**Crystals of three elements screened by minimum direct gap**

Here the question is which of 11 crystals of three elements reaches a minimum direct gap of 2.5 eV, give or take 0.1 eV. The minimum direct gap is computed for one candidate at a time, with mBJ in VASP. The crystal structures used here had been relaxed beforehand with rev-vdW-DF2.

The table gives the known mean atomic mass of every candidate.

| candidate | mean atomic mass (u) |
|---|---|
| Pb3SO6 (P2_1/m) | 75 |
| AlBN2 (Pmm2) | 16 |
| MgSnO2 (P2_1/m) | 44 |
| W3MoSe8 (Pmm2) | 107 |
| CdSnO2 (P2_1/m) | 66 |
| ZnSnO2 (P4mm) | 54 |
| Zn3SeC (R32) | 57 |
| ZnSnO2 (P2_1/m) | 54 |
| MnPS3 (C2/m) | 36 |
| GeSnO2 (P4/nmm) | 56 |
| GeSnSe2 (P4mm) | 87 |

We can use a trend from earlier results for crystals of three elements: those with a higher mean atomic mass mostly show a smaller minimum direct gap.

The first candidate is CdSnO2, and its minimum direct gap comes out as 1.7 eV. Because the last result is too low, the next choice is MgSnO2, a crystal with a lower mean atomic mass (44 u). It gives 3.1 eV. Since the result is above the target, the next candidate should have a higher mean atomic mass. We choose Zn3SeC (57 u), which gives 2.0 eV. This is too low, so we move to a crystal with a lower mean atomic mass: ZnSnO2 (P4mm), with 54 u. It gives 2.7 eV. Because the last result is too high, the next choice is GeSnO2, a crystal with a higher mean atomic mass (56 u). It gives 2.5 eV. This crystal therefore meets the target of 2.5 eV, and the search is complete.